# Search over biaxial strain in the (10-10) plane for a target density of AlGa5N6 (P3m1)

Target: a density of 5.68 g/cm³ (tolerance 0.01 g/cm³) for AlGa5N6 (P3m1), to be reached by adjusting the biaxial strain in the (10-10) plane. Method SevenNet-0, code SevenNet. The choice of setting is restricted to -3.6, -2.4, -1.2 and 0 %.

At 0 %, the result is 5.51 g/cm³.

Value too low. The correction follows from the fact that stretching a crystal usually lowers its density, so -2.4 % is run next and gives 5.68 g/cm³. This is within the tolerance, and the search ends after two runs.